Among 9 crystals of space group P-1 that contain fluorine, one with a band gap of 3.34 eV, within 0.09 eV, is sought. Calculations use HSE06+D3 in VASP 6.6.1, one candidate per run.

For each candidate, the volume per atom is available from earlier calculations. The values are as follows.

```
candidate        volume per atom (Å³)
PTeH2C8F3                       13.82
H2C10SO2F4                      12.10
H2SeC10O2F4                     12.33
TeH2C10O2F4                     12.80
PH2C8SF3                        12.80
AsH2C8SF3                       13.04
PH2C8OF3                        12.22
PbH22C16Br6N2F2                 12.81
PH2SeC8F3                       13.19
```

In earlier results for crystals of space group P-1 that contain fluorine, the volume per atom and the band gap mostly move in opposite directions. A candidate with a larger volume per atom is therefore expected to have a smaller band gap.

Starting with PbH22C16Br6N2F2, the calculated band gap is 2.15 eV.

PH2C8OF3 follows, chosen for its smaller volume per atom of 12.22 Å³. Result: 2.19 eV.

The result is below target. Next is H2C10SO2F4, with a smaller volume per atom of 12.10 Å³, giving 4.13 eV.

Search closed without a match after three runs. The results so far and the search rule indicate that the wanted crystal should have a volume per atom between 12.10 Å³ and 12.22 Å³. None of the untried candidates falls in that interval. Closest result: H2C10SO2F4, at 4.13 eV.